Among 10 crystals that contain lanthanum, we searched for one with an effective hole mass of 0.759 mₑ, within 0.030 mₑ, calculating one candidate at a time with VASP 6.6.1 at the PBEsol level. From earlier calculations, the band gap is available for all candidates. These values are listed below.

```
candidate	band gap (eV)
LaCuTeO (P4/nmm)	1.1
LaY3Si6N8O6 (Cm)	2.8
La2Y2ScAl3O12 (P-4)	3.5
LaNbS4 (I4_1/a)	1.2
K2LaLuTe4 (C2/m)	1.3
Li4LaNbN4 (P2/m)	0.9
RbLaMg4As4 (P2/m)	0.9
La8Se7SO4 (P1)	2.0
La2CuAgSe4 (Pma2)	1.0
LaScSe3 (Pnma)	1.2
```

Among crystals that contain lanthanum, a larger band gap has mostly gone with a larger effective hole mass in earlier results, and the choice of candidates is guided by this.

Calculated first, LaScSe3 has an effective hole mass of 0.324 mₑ.

As the result is too low, La8Se7SO4 was taken next because of its larger band gap, 2.0 eV, and it gives 0.747 mₑ.

With this result, the search has found the crystal it was looking for, after two runs.